### Strain along the line at right angles to a shortest lattice vector under uniaxial stress and the mean nearest-neighbour distance of Sc2Te2Se (single layer)

This section asks one question. What strain along the line at right angles to a shortest lattice vector under uniaxial stress gives Sc2Te2Se (single layer) a mean nearest-neighbour distance of 2.7862 Å, within 0.0010 Å? Runs with PBE in GPAW 26.7.0 settle it. The available settings are -2.4, -1.2, 0, +1.2 and +2.4 %. No others can be used.

First, a run at 0 %. It gives 2.7956 Å. The value so far is too high. It is known that stretching a crystal usually moves its atoms apart. The next run therefore used -2.4 % and gave 2.7765 Å.

A straight line through the last two runs reaches the target at about -1.2 %. The nearest available setting is -1.2 %. It gives 2.7858 Å. This meets the target of 2.7862 Å within the tolerance. The search ends after three runs.